### Finding the biaxial strain in the (110) plane for a target density in GaBi (zinc blende)

At which biaxial strain in the (110) plane does the density of GaBi (zinc blende) come to 6.745 g/cm³, within 0.020 g/cm³? This is answered with calculations in SIESTA 5.4.2, using RPBE. The available settings are limited to -3, -2, -1 and 0 %.

A first calculation at −3 % yields 6.780 g/cm³. The current value is too high. From physics, stretching a crystal usually lowers its density. The search therefore moves to −2 %. This run gives 6.691 g/cm³. Settings −3 % and −2 % sit next to each other in the range. Their results bracket the target of 6.745 g/cm³. Yet both are outside the tolerance. We report −3 % as the closest, with 6.780 g/cm³. A linear estimate between them gives about −2.6 %.